Which of 12 crystals that contain niobium has a mean nearest-neighbour distance of 2.51 Å, within 0.03 Å? We calculate the mean nearest-neighbour distance for one candidate at a time with r2SCAN+rVV10 in the unnamed plane-wave code.

Below, each candidate appears with its known mean atomic mass.

```
candidate              mean atomic mass (u)
Li2Nb4O11 (C2/m)                      33.03
NbW3Te4Se4 (P3m1)                    122.56
Nb3Co (Pm-3n)                         84.41
NbWSe3S (Pmm2)                        90.95
NbW2MoSe8 (P-6m2)                     99.03
Ti2NbSe2S4 (P3m1)                     52.76
Nb6CoRh (Pm-3)                        89.91
NbVO5 (Cm)                            31.98
Nb3MoS8 (Imm2)                        52.60
NbAlO4 (Cmc2_1)                       30.65
BaNb2Al2Pb3O12 (I4mm)                 59.53
TiNb2SnSe4S4 (C2/m)                   66.38
```

The choice follows a trend in earlier results for crystals that contain niobium: where the mean atomic mass is higher, the mean nearest-neighbour distance is mostly larger as well. First, we calculate BaNb2Al2Pb3O12 and obtain 2.09 Å. The result lies below the target. We move to a higher mean atomic mass and take NbW2MoSe8 (99.03 u), which yields 2.55 Å. The last two results suggest, by a linear estimate, a mean atomic mass of about 95.60 u, so the next candidate is NbWSe3S (90.95 u). Its result is 2.50 Å. With this result, the crystal matches the target, and the search finishes.